### Tuning the lattice parameter a of Ag3Sn (P-6m2) by pressure

The target is a lattice parameter a of 2.94 Å for Ag3Sn (P-6m2), with a tolerance of 0.01 Å. The setting varied is the pressure. Each run uses LDA in GPAW 26.7.0. Calculations could be carried out at 0, 2.5, 5, 7.5 and 10 GPa and at no other settings.

Run one is at 0 GPa, with a result of 3.00 Å. The result so far is too high. It is known that pressure usually shortens the lattice parameters. The next run therefore uses 2.5 GPa. It gives 2.98 Å. A linear estimate from the last two points puts the target near 7.5 GPa. We run at 7.5 GPa, the closest setting available. The result is 2.94 Å. The tolerance is met, and the search stops after three runs.